Dependence of the mean nearest-neighbour distance of Ga4P3N (Cm) on the biaxial strain in the (010) plane

The aim here is to find the biaxial strain in the (010) plane that gives Ga4P3N (Cm) a mean nearest-neighbour distance of 2.188 Å within 0.002 Å. All calculations were done with PBE in VASP. Only -1.2, 0, +1.2 and +2.4 % can be used as settings.

Starting at +1.2 %, I obtain 2.202 Å. I found the value to be too high. As stretching a crystal usually moves its atoms apart, the next setting to try was -1.2 %, and it gave 2.177 Å.

A straight line through the last two runs reaches the target at about -0.1 %. The nearest available setting is 0 %, which gives 2.189 Å. The value is within the tolerance, so the search was complete after three runs.